Which of 14 point defects in crystals that contain tantalum has a change in volume per atom of -0.726 %, within 0.050 %? We calculate the change in volume per atom for one candidate at a time, using PBE+D3(BJ) in VASP 6.6.1. For every candidate, the distance to the site's neighbours is already known from earlier calculations. Here they are.

```
candidate	crystal structure	defect	mean distance to neighbours (Å)
Ta2TeSe3	P3m1	As-doped, cell of 36 atoms	2.572
TaNbW2S8	Pmm2	Mo-doped, cell of 24 atoms	2.416
Ta2Mo2TeS7	Cm	7.14% As	2.558
Ta3NbS8	C2/m	6.25% P	2.461
TaWSeS3	P3m1	V-doped, cell of 24 atoms	2.390
TaWSe4	P-6m2	As-doped, cell of 24 atoms	2.550
TaMoTe2S2	P3m1	12.5% Bi	2.898
TaSeS	P3m1	6.25% As	2.627
TaNbTe2Se2	P-6m2	11.1% In	2.772
Ta2PdBr3N3	Cm	Te-doped, cell of 27 atoms	2.849
TaMo3Se2S6	Pm	8.33% As	2.589
TaWS4	P-6m2	Nb-doped, +1% biaxial strain in the (0001) plane, cell of 24 atoms	2.459
TaMoS4	P-6m2	V-doped, −1.2% biaxial strain in the (0001) plane, cell of 24 atoms	2.355
TaNbSe2S2	P3m1	12.5% As	2.554
```

We can make use of earlier results for point defects in crystals that contain tantalum. In those, the distance to the site's neighbours and the change in volume per atom mostly rise together, so a larger distance to the site's neighbours points to a larger change in volume per atom.

1. Our first calculation is for Te-doped Ta2PdBr3N3. The change in volume per atom is 0.401 %.
2. The value is above the target. We therefore choose As-doped TaWSe4, which has a smaller distance to the site's neighbours of 2.550 Å, and obtain -0.759 %.

The result lies within the tolerance, so we have found the crystal we wanted after two runs.